Task: find which of 12 crystals of space group P4/mmm had a band gap of 1.045 eV, within 0.100 eV. The band gap was calculated with HSEsol in the unnamed code, one candidate at a time. Structures used here came from an earlier relaxation with r2SCAN. Candidates, with their mean atomic mass already known:

| candidate | mean atomic mass (u) |
|---|---|
| Y2InN3 | 55.78 |
| Ru3WSi2 | 90.54 |
| MgHfAl2O6 | 35.28 |
| InCuAu2 | 143.08 |
| SrHfAl2O6 | 41.61 |
| TaRu3Si2 | 90.05 |
| CaHfAl2O6 | 36.85 |
| Ba2ZrRuO6 | 56.29 |
| La2ScAlO6 | 44.58 |
| InNiAu2 | 141.86 |
| Zr3SiO8 | 35.81 |
| BaHfAl2O6 | 46.58 |

Among crystals of space group P4/mmm, a higher mean atomic mass had mostly gone with a smaller band gap in earlier results. The search was steered by this. Started with Ru3WSi2, which gave 0.000 eV. Below target, so the search went to Ba2ZrRuO6, whose mean atomic mass of 56.29 u is lower. Result: 0.000 eV. Since the value was too low, the next candidate needed a lower mean atomic mass. MgHfAl2O6, at 35.28 u, was run and gave 3.661 eV. Fitting a straight line to the last two results pointed to a mean atomic mass of about 50.29 u. Next was BaHfAl2O6, with 46.58 u, the nearest available. Result: 3.438 eV. Result too high. Moved to a higher mean atomic mass with Y2InN3 (55.78 u): 1.076 eV. Its result lay within the tolerance, so this was the crystal looked for. The search ended after five runs.